**Matching a required band gap within crystals of space group Fm-3m**

Goal: pick, from 9 crystals of space group Fm-3m, a crystal with a band gap of 1.1 eV within 0.2 eV. The band gap comes from G0W0@PBEsol runs in VASP, one candidate at a time. Before these runs, r2SCAN relaxes each crystal structure.

We have the mean atomic mass for all candidates in advance, as listed here.

| candidate | mean atomic mass (u) |
|---|---|
| Cs3As | 118.41 |
| Ba2TiSnO6 | 53.72 |
| Ba2TiSiO6 | 44.66 |
| Cs3Bi | 151.93 |
| K3Bi | 81.57 |
| Ba2ZrTiO6 | 50.97 |
| Na3ScF6 | 22.79 |
| K3Sb | 59.76 |
| Cs3Sb | 130.12 |

Among crystals of space group Fm-3m, those with a higher mean atomic mass mostly have a smaller band gap, according to earlier results. We use this to choose the next candidate.

The search begins with K3Sb. Its band gap comes out at 1.4 eV. To bring the value down, we pick a crystal with a higher mean atomic mass, Cs3As at 118.41 u. It gives 1.2 eV. That value meets the target, which identifies this crystal and ends the search.